The task is to find which of 11 crystals that contain niobium has a density of states near the Fermi level of 0.33 states/eV per atom, give or take 0.04 states/eV per atom. Each candidate is calculated in turn with LDA, using ABINIT.

Previous calculations have established the mean nearest-neighbour distance of every candidate. These values are collected in the following table.

\begin{tabular}{lr}
\hline
candidate & mean nearest-neighbour distance (Å) \\
\hline
NbN (WC type) & 2.20 \\
TiNbMo2 (Heusler) & 2.72 \\
TaNbMo2 (P4/mmm) & 2.75 \\
NbN (rock salt) & 2.18 \\
NbWMo2 (Heusler) & 2.73 \\
NbVN2 (P-6m2) & 2.09 \\
Ta2NbN3 (P-6m2) & 2.19 \\
Nb3Sn (Pm-3n) & 2.69 \\
NbAlRu2 (Heusler) & 2.64 \\
NbAl (Cmmm) & 2.78 \\
TaNbNi2 (P4/mmm) & 2.65 \\
\hline
\end{tabular}

For crystals that contain niobium, earlier results suggest a useful rule: where the mean nearest-neighbour distance is larger, the density of states near the Fermi level is mostly higher too. This helps decide which candidate to try.

First in line is Nb3Sn, with a result of 1.45 states/eV per atom. This is too high, so the next candidate should have a smaller mean nearest-neighbour distance: NbVN2, with 2.09 Å. It gives 0.17 states/eV per atom. A straight line through the last two results puts the target at a mean nearest-neighbour distance of about 2.17 Å. Of the candidates left, NbN (rock salt) comes nearest (2.18 Å), and it gives 0.43 states/eV per atom. No crystal turns up at the end of this search. What the calculations have shown, combined with the rule used to pick candidates, is that the right mean nearest-neighbour distance should fall between 2.09 Å and 2.18 Å. None of the candidates still untested has a value in that interval. Among the three runs carried out, NbN (rock salt) came nearest, at 0.43 states/eV per atom.